HfO2 (Pbca): reaching a target formation energy by varying the share of Hf replaced by Zr

The task is to find the share of Hf replaced by Zr at which HfO2 (Pbca) has a formation energy of −3.57 eV/atom. A deviation of 0.01 eV/atom is allowed. Each run uses PBEsol in Quantum ESPRESSO. The calculations can be done only at 0, 25, 50, 87.5 and 100 %.

The first run is at 0 %. It gives −3.62 eV/atom. The first run sits at one end of the available settings. Its value is too low. Settings on one side remain to be tried. Next comes 50 %, with a result of −3.57 eV/atom. The value lies within the tolerance. We stop after two runs.